Which share of Ga replaced by Al gives Ga4InSb5 (Cm) a lattice parameter a of 7.7190 Å? A result within 0.0004 Å counts as a hit. Runs are made with PET-OMat-S in UPET. The runs are limited to 0, 25, 62.5, 75 and 100 %.

The first run is at 75 %. It gives 7.7234 Å. Too high so far. A single run cannot show the direction. We therefore try 62.5 %, which gives 7.7219 Å. Draw a straight line through the last two results. It meets the target near 38 %. The closest setting we can use is 25 %, which gives 7.7191 Å. This result matches 7.7190 Å within the tolerance. So the search is complete.